## Target band gap within crystals that contain silicon

Which of 15 crystals that contain silicon has a band gap of 1.45 eV, within 0.20 eV? The band gap is calculated with G0W0@r2SCAN in VASP 6.6.1, one candidate at a time. Structures were relaxed beforehand with HSE06. Already available for all candidates is the mean atomic mass:

```
candidate,mean atomic mass (u)
CdSiO3 (R-3),37.7
MgGa2SiAs4 (I-4),61.4
Si3Ge3N8 (R3),29.6
Zr2SiGeO8 (I-4m2),34.3
MgGa2SiAs4 (Ama2),61.4
HfCd4SiO8 (P2/m),56.0
Si5SnN8 (Pm),26.5
GaInCdSiAs4 (I-4),78.1
SiSn (P6_3mc),73.4
SiGe5N8 (Pm),35.9
SiGe (P-6m2),50.4
CdCu2SiSe2S2 (Fmm2),61.2
MgSiP2 (I-42d),28.6
SiC (R3m),20.0
CdSiP2 (I-42d),50.6
```

Earlier results for crystals that contain silicon show that those with a higher mean atomic mass mostly have a smaller band gap. This guides the choice here. The search starts with Si5SnN8, which gives 5.09 eV. The result exceeds the target, so the search moves to a higher mean atomic mass: CdCu2SiSe2S2 (61.2 u) yields 1.41 eV. This is the crystal the search was for, and no further candidate is checked.